The aim is to find which of 13 crystals of three elements has a formation energy of -0.4867 eV/atom, to within 0.0900 eV/atom. The formation energy is calculated for one candidate at a time with PBEsol in CP2K.

The table below gives the known mean atomic mass of every candidate.

```
candidate	mean atomic mass (u)
RbIn6Au4 (P-6m2)	142.02
Ti2Sb2O7 (Fd-3m)	41.02
Ag3Au3Sn2 (R3m)	143.99
TiPbSe3 (P4mm)	98.40
MgZnO2 (P3m1)	30.42
Nb6SnPb (Pm-3)	110.42
Si6GeC (Cm)	31.64
KCoO2 (R-3m)	32.51
Nb2InC (P6_3/mmc)	78.16
LiZnAs (half-Heusler)	49.08
MgSiO3 (R3c)	20.08
LiGaS2 (I-42d)	35.20
BaSO3 (P2_1/m)	43.48
```

In earlier results for crystals of three elements, those with a higher mean atomic mass have mostly had a higher formation energy. This trend, which holds for crystals of three elements, is used to guide the choice.

KCoO2 is tried first and gives -1.2406 eV/atom.

The result falls short of the target, so a crystal with a higher mean atomic mass is needed. Nb2InC, with 78.16 u, gives -0.5252 eV/atom.

This is the crystal that matches -0.4867 eV/atom, so the search finishes here.